The volume per atom of RbCl (rock salt) as a function of share of Cl replaced by I

At which share of Cl replaced by I does RbCl (rock salt) have a volume per atom of 35.289 Å³, within 0.700 Å³? Calculations with PBEsol in VASP provide the answer. It is worth keeping in mind that the runs are limited to a fixed set of settings, namely 0, 25, 50, 75 and 100 %.

Our first run is at 50 %. It gives 42.763 Å³. That is too high, and a single run does not show which way to move, so a second run follows at 100 %. It gives 48.631 Å³. We moved away from the target, so we turn round and try 25 %, on the other side, which gives 39.205 Å³. We continue in the same direction to 0 %, since the last step did not go far enough, and obtain 35.024 Å³. This is within the tolerance of the target, so the search ends here. By interpolation between the runs, exactly 35.289 Å³ corresponds to about 1.6 %.

The table below lists every run described above, in the order in which it was made.

<table>
<tr><th>share replaced (%)</th><th>volume per atom (Å³)</th></tr>
<tr><td>50</td><td>42.763</td></tr>
<tr><td>100</td><td>48.631</td></tr>
<tr><td>25</td><td>39.205</td></tr>
<tr><td>0</td><td>35.024</td></tr>
</table>